For TiSi (Pnma), the strain along [010] under uniaxial stress was sought at which the mean nearest-neighbour distance equalled 2.479 Å to within 0.001 Å. All runs used PBE in the unnamed plane-wave code. Runs were possible only at -1.5, 0, +1.5 and +3 %.

The starting point was +3 %. The result was 2.506 Å. Because stretching a crystal usually moves its atoms apart, and because the value so far was too high, the search continued with 0 %. This run gave 2.488 Å. A straight-line estimate through the last two results gave roughly -1.5 %. Rounded to the nearest available setting, -1.5 %, this yielded 2.479 Å. This satisfied the target value, 2.479 Å, within the tolerance. The search was stopped after three runs.